### Selection of a crystal with a target Young's modulus from crystals of four elements

Which of 13 crystals of four elements has a Young's modulus of 178 GPa, within 10 GPa? The candidates are calculated one by one with PET-OMat-S in UPET. For each candidate, the volume per atom has been obtained in earlier calculations. These values are as follows.

```json
[
  {"candidate": "Y3Sc4GaN8", "structure": "Pm", "volume per atom (Å³)": 12.65},
  {"candidate": "ZrHf2C2N", "structure": "P2/m", "volume per atom (Å³)": 12.43},
  {"candidate": "MnPdBiSb", "structure": "P3m1", "volume per atom (Å³)": 22.14},
  {"candidate": "ZnSiSbAs", "structure": "I2_12_12_1", "volume per atom (Å³)": 25.21},
  {"candidate": "VCoNiSi3", "structure": "R3m", "volume per atom (Å³)": 13.22},
  {"candidate": "Hf2TaW2C5", "structure": "C2/m", "volume per atom (Å³)": 11.40},
  {"candidate": "ScAlGaN3", "structure": "I4mm", "volume per atom (Å³)": 10.05},
  {"candidate": "NiCuSnBi", "structure": "Pmm2", "volume per atom (Å³)": 19.48},
  {"candidate": "FeCo2PtB4", "structure": "Pm", "volume per atom (Å³)": 8.56},
  {"candidate": "Al6CuRuMo", "structure": "I4mm", "volume per atom (Å³)": 17.23},
  {"candidate": "Ti2VNiSi4", "structure": "Pm", "volume per atom (Å³)": 13.83},
  {"candidate": "MgZnCd2Se4", "structure": "P1", "volume per atom (Å³)": 27.51},
  {"candidate": "CsAlC2O6", "structure": "R-3", "volume per atom (Å³)": 13.55}
]
```

Within crystals of four elements, earlier results show a lower Young's modulus mostly accompanying a larger volume per atom, which guides the selection.

The first candidate is CsAlC2O6, whose Young's modulus comes out as 77 GPa. With the value too low, FeCo2PtB4 is chosen next for its smaller volume per atom of 8.56 Å³. Its result is 287 GPa. A straight line through the last two results puts the target at a volume per atom of about 11.15 Å³. Of the remaining candidates, Hf2TaW2C5 comes nearest (11.40 Å³), and it gives 432 GPa. The result for Hf2TaW2C5 does not follow the rule of thumb, as it moved away from the target. The volume per atom is therefore not all that matters, and the search is continued. With the value too high, VCoNiSi3 is chosen next for its larger volume per atom of 13.22 Å³. Its result is 181 GPa. For VCoNiSi3, the value of 181 GPa falls within the tolerance, which concludes the search after four runs.